This example searches 9 crystals of three elements for a mean nearest-neighbour distance of 2.01 Å, within 0.02 Å. Using CP2K with PBEsol, we calculate the candidates one by one.

The table below gives the known mean atomic mass of each candidate.

```
candidate  structure  mean atomic mass (u)
HfNbN2         P-6m2                 74.85
Hf3AlN          Cmcm                115.29
LaNbGe3     P6_3/mmc                 89.94
HfGaNi         P-62m                102.30
CdZnS2         P-4m2                 60.48
TiTaC2          R-3m                 63.21
Ge2SnPb        P-4m2                117.79
NbRuO4          Cmmm                 43.00
TiWC            P3m1                 81.24
```

The choice is guided by earlier results for crystals of three elements. In these, a higher mean atomic mass mostly comes with a larger mean nearest-neighbour distance. For the first candidate, HfNbN2, the mean nearest-neighbour distance is 2.22 Å. This is too high, so a crystal with a lower mean atomic mass comes next: TiTaC2, with 63.21 u. It gives 2.18 Å. This is above the target. A lower mean atomic mass should help. NbRuO4 has a mean atomic mass of 43.00 u, and its result is 2.00 Å. This crystal therefore meets the target, and the search stops after three runs.